Crystals of space group P3m1 that contain sulfur and their effective electron masses: finding the one we needed

Among 10 crystals of space group P3m1 that contain sulfur, we looked for a crystal whose effective electron mass came to 0.507 mₑ, to within 0.030 mₑ, running WC in FLEUR for one candidate at a time. The geometries came from an earlier relaxation with PBEsol. From earlier calculations we already had the band gap of each candidate, listed below.

| candidate | band gap (eV) |
|---|---|
| Zn2Cd2SeS3 | 0.68 |
| MgZn3Se2S2 | 1.66 |
| MgZnHgS3 | 0.79 |
| SrHfS3 | 1.26 |
| MgPb2SeS2 | 0.88 |
| NaLiS2 | 1.10 |
| MgCdHgS3 | 0.67 |
| MgZn2SeS2 | 1.70 |
| CaHfS3 | 1.10 |
| BaHfS3 | 1.43 |

We relied on a trend from earlier results for crystals of space group P3m1 that contain sulfur: a larger band gap mostly came with a larger effective electron mass.

The search began with MgZnHgS3, at 0.118 mₑ. Since the result was below the target, we moved to a larger band gap and took SrHfS3 (1.26 eV), which gave 0.775 mₑ. The value was too high. Next came MgPb2SeS2, a crystal with a smaller band gap (0.88 eV), and it gave 0.516 mₑ. That result met the target, and we were done after three runs.